**Finding the pressure that gives KLaCr2O6 (P4/mmm) a wanted volume per atom**

Using PET-OMat-S in UPET, we look for the pressure at which the volume per atom of KLaCr2O6 (P4/mmm) comes to 11.70 Å³, with a tolerance of 0.03 Å³. Only the settings 0, 2, 4 and 8 GPa are open to us for calculations.

The first run, at 4 GPa, gives 11.38 Å³.

So far the result is too low. We know that pressure lowers the volume per atom. This points to 0 GPa, which yields 11.68 Å³.

This meets the target of 11.70 Å³ within the tolerance, and the search finishes after two runs.